The task is to find, among 11 crystals that contain iron, a crystal whose mean nearest-neighbour distance is 2.06 Å, within 0.02 Å. Each candidate is calculated in turn with SevenNet-0 as implemented in SevenNet. The mean atomic mass of each candidate is already known and is listed below.

| candidate | structure | mean atomic mass (u) |
|---|---|---|
| FeNi2 | Cmcm | 57.7 |
| GaFe3 | Fm-3m | 59.3 |
| BiFeO3 | R3c | 62.6 |
| Fe5Ni3 | C222 | 56.9 |
| Fe2PtRu | P4/mmm | 102.0 |
| FeCoF4 | Cmmm | 31.8 |
| Mn2FeNi9 | P4/mmm | 57.8 |
| Ti4Ga2Fe5Co | Amm2 | 55.8 |
| Li4FeF7 | F-43m | 18.0 |
| CaZnFe4O8 | R3m | 32.6 |
| FeSnF4 | Cmmm | 41.8 |

Earlier results for crystals that contain iron show a tendency for the mean nearest-neighbour distance to be larger when the mean atomic mass is higher. This is used to guide the selection.

The search begins with Fe2PtRu. Its mean nearest-neighbour distance is 2.62 Å. Since the result is too high, the next candidate should have a lower mean atomic mass. We choose Ti4Ga2Fe5Co, with 55.8 u, and obtain 2.49 Å. This is too high, so a crystal with a lower mean atomic mass comes next: Li4FeF7, whose mean atomic mass is 18.0 u. It gives 1.88 Å. The last two results define a straight line that reaches the target at a mean atomic mass of about 29.2 u. The nearest candidate still available is FeCoF4, with 31.8 u, and its result is 2.05 Å. This value agrees with the target of 2.06 Å within the tolerance, so this crystal is the one looked for.